Using PBEsol in VASP, I searched for the pressure at which Na2SnPbI6 (P4/mmm) has a maximum zone-centre phonon frequency without LO shift of 153.32 cm⁻¹, with a tolerance of 3.00 cm⁻¹. For this part of the report, the only settings that could be modelled were 0, 1.5, 3 and 6 GPa.

The first run, at 1.5 GPa, gives 141.30 cm⁻¹. This is too low. One result is not enough to tell which way to move, so a second run was done at 6 GPa, and it gives 177.36 cm⁻¹. The last two runs, joined by a straight line, point to about 3.0 GPa. At 3 GPa, the closest setting to that, the value is 155.18 cm⁻¹. Since this is within the tolerance, the search stopped at this point, having taken three runs.